Among 13 crystals of space group I4mm, which one has a minimum optical phonon frequency close to 89.1 cm⁻¹? We accept anything within 4.0 cm⁻¹. Each run is a SevenNet-l3i5 calculation in SevenNet.

Earlier calculations already give the bulk modulus for each candidate. The table shows them.

```json
[
  {"candidate": "TaNbCrC3", "bulk modulus (GPa)": 307},
  {"candidate": "BaFe2AsP", "bulk modulus (GPa)": 74},
  {"candidate": "TiTaNbC3", "bulk modulus (GPa)": 288},
  {"candidate": "Al4CoNiPd2", "bulk modulus (GPa)": 150},
  {"candidate": "Nb2VCN2", "bulk modulus (GPa)": 262},
  {"candidate": "VWGe", "bulk modulus (GPa)": 172},
  {"candidate": "Zr4Ti4ZnAg3", "bulk modulus (GPa)": 106},
  {"candidate": "Zr2HfNb2N5", "bulk modulus (GPa)": 267},
  {"candidate": "Zr4Ti4Ag3Au", "bulk modulus (GPa)": 114},
  {"candidate": "TaNb3In2Ge4Sb2", "bulk modulus (GPa)": 125},
  {"candidate": "Sr3FeWO7", "bulk modulus (GPa)": 112},
  {"candidate": "CoNiIrSi6", "bulk modulus (GPa)": 167},
  {"candidate": "SnPbTeO2", "bulk modulus (GPa)": 44}
]
```

Among crystals of space group I4mm, earlier results link the two properties. A higher bulk modulus mostly comes with a higher minimum optical phonon frequency. That guides the next choice. We calculate Sr3FeWO7 first and get 59.6 cm⁻¹. Too low. We move to VWGe, whose bulk modulus is higher at 172 GPa. That gives 120.7 cm⁻¹. A linear estimate from the last two points says the bulk modulus should be about 141 GPa. The closest remaining candidate is Al4CoNiPd2, with 150 GPa. Its result is 73.1 cm⁻¹. Draw a straight line through the last two results. It puts the target at a bulk modulus of about 157 GPa. Of the crystals left, CoNiIrSi6 comes nearest, at 167 GPa. It gives 90.8 cm⁻¹. This is close enough to 89.1 cm⁻¹. So this crystal is the one we wanted.